# Search among crystals of space group P3m1 for a specified band gap

Target: a band gap of 0.9 eV, within 0.1 eV, among 14 crystals of space group P3m1. Each candidate is calculated in turn with PBEsol in SIESTA 5.4.2. The crystal structures had been relaxed with r2SCAN before these calculations.

Known values of mean atomic mass for all candidates are given in the following table.

\begin{tabular}{lr}
\hline
candidate & mean atomic mass (u) \\
\hline
TaWCN & 98 \\
Lu2YSc3O9 & 48 \\
In2NiAgAu & 119 \\
ZrSi4C5 & 26 \\
LaZnAuBi2 & 164 \\
LuZnCuAs2 & 91 \\
SrAlSnH & 59 \\
Si5C3 & 22 \\
YScIn2N4 & 52 \\
ZrSi3C4 & 28 \\
Mg4SiGeO8 & 23 \\
Al5GaN6 & 24 \\
Zr2Ta2CN & 95 \\
AlB2N3 & 15 \\
\hline
\end{tabular}

Within crystals of space group P3m1, the mean atomic mass and the band gap have tended to move in opposite directions: those with a higher mean atomic mass mostly have a smaller band gap. This informs the choice.

The first candidate is AlB2N3, and its band gap comes out as 3.0 eV.

The value is above target. A higher mean atomic mass should help, so LuZnCuAs2 (mean atomic mass 91 u) was run next and gives 0.0 eV.

Linear estimate from the last two results: a mean atomic mass of about 68 u. The closest candidate left is SrAlSnH, at 59 u, which yields 0.6 eV.

On a linear estimate, the target corresponds to a mean atomic mass of about 43 u. Running Lu2YSc3O9, the closest remaining candidate at 48 u, gives 3.3 eV.

The next choice follows a straight line through the last two results, which reaches the target at a mean atomic mass near 58 u. Nearest remaining is YScIn2N4 (52 u), with 0.8 eV.

Target of 0.9 eV met. This crystal is the one the search was after.